Tuning the uniaxial stress of ZrTiN (Cmmm) by changing the strain along [010] under uniaxial stress

We searched for the strain along [010] under uniaxial stress at which ZrTiN (Cmmm) had a uniaxial stress of 5.381 GPa, allowing a deviation of 0.600 GPa. All runs used PET-OMAD-S in UPET. We restricted ourselves to -2, -1, +1 and +2 %, because no calculations could be carried out at any other setting.

We started at -1 % and got -3.055 GPa.

At this point the value was too low. We knew that more stretching needs more tensile stress, so we chose +2 % as the next setting, on the side that this pointed to. It gave 5.465 GPa.

Since this was close enough to the target of 5.381 GPa, no further runs were needed.

For reference, interpolation between the runs suggested that exactly 5.381 GPa lay at about +1.97 %.